At which strain along [100] under uniaxial stress does the mean nearest-neighbour distance of NbAlO4 (C2/m) reach 1.8649 Å, within 0.0002 Å? Calculations with PBEsol in VASP are used to answer this question. Within this study, a crystal can be computed at -2.4, -1.2, 0, +1.2 and +2.4 % only.

Starting at 0 % gives a value of 1.8609 Å. It is well established that stretching a crystal usually moves its atoms apart. As the current result was too low, the setting +2.4 % was the sensible next choice, and it returned 1.8650 Å. The value is acceptably close to 1.8649 Å, and no further runs are required.